This part of the work searches over biaxial strain in the (001) plane for Na2S (antifluorite) until its minimum direct gap matches 2.544 eV to within 0.010 eV, using PBE calculations in Elk 10.4.9. For the geometry, we relied on structures relaxed earlier with PBEsol. Only -2, -1, 0, +1 and +2 % are open to us as settings for the runs.

The first run, at -2 %, gives 2.617 eV. A value that is too high from the very end of the range narrows things down to one side. Our next run therefore used -1 %, and it returned 2.584 eV. Following a straight line through the last two runs, the target should be near +0.2 %. At 0 %, the nearest setting available, we get 2.548 eV. This is close enough to the target of 2.544 eV, and we stop after three runs.